# Screening crystals of space group Pm for a target net spin moment per atom

This search looked for a crystal among 10 crystals of space group Pm whose net spin moment per atom was 1.115 μB to within 0.070 μB. Each candidate was calculated separately with LAK in VASP 6.6.1. The crystal structures had been relaxed with PBEsol before these calculations. The following values of density of states near the Fermi level, one per candidate, came from earlier calculations.

<table>
<tr><th>candidate</th><th>DOS within 0.2 eV of the Fermi level (states/eV per atom)</th></tr>
<tr><td>MnFe3NiPt</td><td>0.620</td></tr>
<tr><td>Al2CoNi</td><td>0.536</td></tr>
<tr><td>Cr2BiSb3</td><td>0.286</td></tr>
<tr><td>CrW3CN3</td><td>0.223</td></tr>
<tr><td>Ti3CrCN3</td><td>0.314</td></tr>
<tr><td>Co3Ni3Pt2</td><td>0.802</td></tr>
<tr><td>Fe2Ni3Pd3</td><td>0.650</td></tr>
<tr><td>Co2Ru2Si3Ge</td><td>0.406</td></tr>
<tr><td>Co6NiPd</td><td>0.735</td></tr>
<tr><td>Fe3CoNiPt</td><td>0.501</td></tr>
</table>

The choice was guided by earlier results for crystals of space group Pm: in most of them, a higher density of states near the Fermi level came with a larger net spin moment per atom. The first calculation, for Al2CoNi, gave 0.316 μB. Since the last result fell short of the target, Co3Ni3Pt2 was tried next, as its density of states near the Fermi level of 0.802 states/eV per atom was higher. It gave 1.073 μB. This crystal was accepted as the one sought, which ended the search.